The question here is which of 11 crystals that contain tin reaches a minimum direct gap of 1.91 eV, within 0.07 eV. Candidates are calculated one after the other with r2SCAN+D3(BJ), using the unnamed plane-wave code.

Each candidate's mean atomic mass was available from the start and is listed below.

```
candidate              mean atomic mass (u)
ZnSn3O4 (I4mm)                         60.7
KSn2BiO6 (C2/m)                        58.1
SnS2 (P6_3mc)                          60.9
ZrHfSn2S8 (Pm)                         63.6
Na2La2Sn3O10 (I4/mmm)                  49.4
SiSn (wurtzite)                        73.4
Zr2TiSnN4Cl4 (Fmm2)                    45.6
Ti3SnO8 (Immm)                         32.5
BaSnF4 (P4/nmm)                        55.3
HfSn2Se2S4 (C2/m)                      78.0
SnO2 (P4_2/mnm)                        50.2
```

Among crystals that contain tin, earlier results suggest that the minimum direct gap mostly falls as the mean atomic mass rises. The search uses this to choose the next candidate.

The search starts with HfSn2Se2S4, whose minimum direct gap turns out to be 0.93 eV. The last result is too low, so a crystal with a lower mean atomic mass is next: ZrHfSn2S8, whose mean atomic mass is 63.6 u. It gives 1.58 eV. Drawing a straight line through the last two points gives a mean atomic mass of roughly 56.3 u for the target, and the nearest remaining candidate, BaSnF4 (55.3 u), yields 3.99 eV. By a linear estimate from the last two results, the target corresponds to a mean atomic mass near 62.5 u. The closest remaining candidate is SnS2 (60.9 u), which yields 1.89 eV. It matches the target of 1.91 eV, so the search ends here.